Tuning the band gap of Rb3KNi2O4 (Amm2) by biaxial strain in the (001) plane

At which biaxial strain in the (001) plane does the band gap of Rb3KNi2O4 (Amm2) reach 1.028 eV, within 0.009 eV? This was determined by PBE calculations in the unnamed code. Calculations are available only at -2.4, -1.2, 0, +1.2 and +2.4 %.

The first run, at 0 %, gives 1.045 eV. Being above the target, the first value does not by itself indicate how to proceed, so +1.2 % is tried next and gives 1.087 eV.

Since the last change was in the wrong direction, -2.4 % is tried instead and yields 0.947 eV. The next setting, -1.2 %, lies between -2.4 % and 0 %, whose results straddle the target. It gives 0.999 eV. Between the adjacent settings -1.2 % and 0 %, the results bracket the target of 1.028 eV, yet both lie outside the tolerance. The best available choice is therefore 0 %, which gives 1.045 eV. By linear interpolation, the target corresponds to about -0.4 %.